Goal for AlInP2 (P-4m2): find the strain along [110] under uniaxial stress at which its mean nearest-neighbour distance reaches 2.4380 Å, within 0.0004 Å. We calculate this with PET-OMat-S in UPET. The available settings are limited to -1.6, -0.8, 0, +0.8 and +1.6 %, and the answer must be sought among these.

Run 1 at 0 % gives 2.4419 Å.

With the value too high and knowing that stretching a crystal usually moves its atoms apart, we step over to −1.6 %. That run gives 2.4379 Å. That is within the tolerance, so the search stops here after two runs.